The task in this entry is to find, among 15 crystals of space group P3m1, one whose net spin moment per atom is 1.37 μB within 0.05 μB. Each candidate is calculated separately with PBE in VASP 6.6.1. Earlier calculations give the following values of density of states near the Fermi level for the candidates.

| candidate | DOS within 0.2 eV of the Fermi level (states/eV per atom) |
|---|---|
| Co8RhRu | 1.0 |
| CrRuN2 | 0.4 |
| TiV3SnC3 | 0.8 |
| MgCd2CuO4 | 0.5 |
| Co7SiGe | 1.1 |
| TiMnBiAs | 0.7 |
| Ti2CrCN2 | 0.4 |
| Fe2NiIr | 1.4 |
| MnCoNi | 1.7 |
| LaLu2TiO6 | 0.2 |
| V2Si3C5 | 0.4 |
| Co2AgIr | 0.9 |
| Co3Ni2Ru | 1.2 |
| ZrHfVO6 | 0.3 |
| Ta2NbCrN4 | 0.3 |

For crystals of space group P3m1, earlier results show that a larger net spin moment per atom mostly comes with a higher density of states near the Fermi level. This guides my choice among the candidates.

For Co3Ni2Ru, the first candidate, the result is 0.92 μB.

Too low. I therefore pick MnCoNi, whose density of states near the Fermi level is higher at 1.7 states/eV per atom, and obtain 1.34 μB.

This crystal fits 1.37 μB, and it ends the search after two runs.